Setting the strain along [001] under uniaxial stress to obtain a target band gap for TlBr (rock salt)

The task is to find the strain along [001] under uniaxial stress at which TlBr (rock salt) has a band gap of 1.903 eV, to within 0.005 eV, using calculations with PBEsol in Quantum ESPRESSO 7.5. For this task, the runs have been set up at -1.2, 0, +1.2 and +2.4 % and at no other settings.

Our first run is at 0 %, and it comes out at 1.839 eV. Because the result is too low and a single run says nothing about the direction, we add a run at +2.4 %. The result is 1.901 eV. This result is within the tolerance, which completes the search.